Goal: a mean nearest-neighbour distance of 2.0664 Å (tolerance 0.0010 Å) for Y2Ru2O7 (Fd-3m), by adjusting the biaxial strain in the (001) plane. Method: MACE-MPA-0 in MACE 0.3.16. Only the settings -3, -2, -1 and 0 % are open to me for calculations.

I started at 0 % and obtained 2.0731 Å. The last value was too high. Because stretching a crystal usually moves its atoms apart, I chose -1 % for the next run, and it gave 2.0659 Å. The result lies within the tolerance of the target, so no further runs are needed.